I ask at which share of P replaced by As the mean nearest-neighbour distance of InP (zinc blende) reaches 2.5872 Å, within 0.0010 Å, and answer it with GFN1-xTB calculations in tblite. Calculations can be done at 0, 25, 50, 75 and 100 % and at no other settings.

I start at 75 % and obtain 2.6020 Å. Too high. To find the direction I need a second point, and at 25 % I obtain 2.5901 Å.

The direction was right but the step too short. At 0 %, further on, the result is 2.5875 Å. The result falls inside the tolerance, and I stop the search at this point.

Below, in order of execution, are all the runs covered in this entry.

| share replaced (%) | mean nearest-neighbour distance (Å) |
|---|---|
| 75 | 2.6020 |
| 25 | 2.5901 |
| 0 | 2.5875 |